Among 14 crystals that contain silicon, we want the one that reaches a formation energy of -1.962 eV/atom, within 0.080 eV/atom. We compute the formation energy with r2SCAN in VASP, one crystal after another.

From earlier calculations we already have the volume per atom of each candidate, and we put them in a table.

| candidate | structure | volume per atom (Å³) |
|---|---|---|
| Si11Sn | C2 | 21.125 |
| TaAlSiGeO8 | I-4m2 | 10.059 |
| RuSi | rock salt | 14.341 |
| NiPdSiGe | Pmm2 | 13.618 |
| Zr2Ti2Pt3Si5 | C2 | 16.197 |
| CoPt2Si6 | Immm | 14.674 |
| VW2Si5Ge | I4mm | 13.409 |
| TaNbW2Si5 | Cm | 14.844 |
| Si2Sn | P-3m1 | 24.330 |
| Zn4SiSnO8 | I-4 | 12.393 |
| Si5GeP8 | Pm | 20.433 |
| MgSiSb2 | R3m | 30.863 |
| SiSn3O8 | R-3 | 10.069 |
| SiGeSn2O8 | P2_1 | 10.264 |

We lean on a trend from earlier results. In crystals that contain silicon, the ones with a larger volume per atom mostly show a higher formation energy, and that tells us where to look. We start with VW2Si5Ge, and its formation energy comes out at -0.273 eV/atom. That lands too high. We choose SiSn3O8, which has a smaller volume per atom of 10.069 Å³, and get -1.967 eV/atom. So this is the crystal we are looking for, and we stop after two runs.